Here the question is which of 8 crystals of space group I4/mcm gives a band gap of 7.24 eV. A deviation of 0.10 eV is allowed. The band gap is calculated candidate by candidate, using PBE in SIESTA. These calculations used fixed structures. They had been relaxed earlier with r2SCAN. The table lists the mean atomic mass of each candidate. These values are already known.

| candidate | mean atomic mass (u) |
|---|---|
| CdPbTe2 | 144 |
| BaZrO3 | 55 |
| CdPbSe2 | 119 |
| Hf2Ir | 183 |
| CdPbS2 | 96 |
| GaPt3 | 164 |
| KHF2 | 20 |
| Zr2Ir | 125 |

Earlier results cover crystals of space group I4/mcm. In them, the band gap is mostly smaller where the mean atomic mass is higher. This helps decide which candidate to try. The search begins with GaPt3. The band gap is 0.00 eV. The result is below the target. A crystal with a lower mean atomic mass is needed. KHF2 has a mean atomic mass of 20 u, and it gives 7.28 eV. This is the crystal we were looking for.